Target: a density of 3.73 g/cm³ for Al3Ga2As2P3 (Cm), within 0.01 g/cm³. Calculations with PBE in VASP search over biaxial strain in the (100) plane. Available settings for runs: -4.5, -3, -1.5 and 0 %, and none in between.

Starting at 0 % gives 3.51 g/cm³. It is known that stretching a crystal usually lowers its density. With the current value too low, the next setting is -1.5 %, giving 3.58 g/cm³. The last two runs, joined by a straight line, point to about -4.7 %. -4.5 % is the closest available and gives 3.73 g/cm³. The result lies within tolerance, and the search is complete after three runs.